Searching crystals of three elements for a chosen effective electron mass

In this example we search 10 crystals of three elements for one with an effective electron mass of 1.10 mₑ, within 0.04 mₑ. Each candidate's effective electron mass is calculated in turn with SCAN in VASP 6.6.1. The table below lists the band gap of each candidate, taken from earlier calculations.

| candidate | band gap (eV) |
|---|---|
| InAlN2 (R-3m) | 2.42 |
| TiSiO4 (Pmn2_1) | 2.00 |
| CsPbBr3 (cubic perovskite) | 1.90 |
| InAlN2 (P3m1) | 1.33 |
| NbAu3Se4 (P-43m) | 0.56 |
| Ba3SnO4 (Amm2) | 1.98 |
| KAlF4 (I-4m2) | 7.46 |
| Na2TeO3 (P-3) | 3.55 |
| Ca4TeS3 (Pm-3m) | 2.49 |
| AlBiO3 (I4/mcm) | 1.86 |

In earlier results for crystals of three elements, the band gap and the effective electron mass mostly rise together, with a larger band gap going with a larger effective electron mass. This tells us which candidate to pick.

1. Our first calculation is for AlBiO3, and it gives 0.23 mₑ.
2. That falls short of the target, so we choose a candidate with a larger band gap, namely Na2TeO3 at 3.55 eV. The calculation gives 1.08 mₑ.

That is close enough to the target of 1.10 mₑ, so the search ends with this crystal.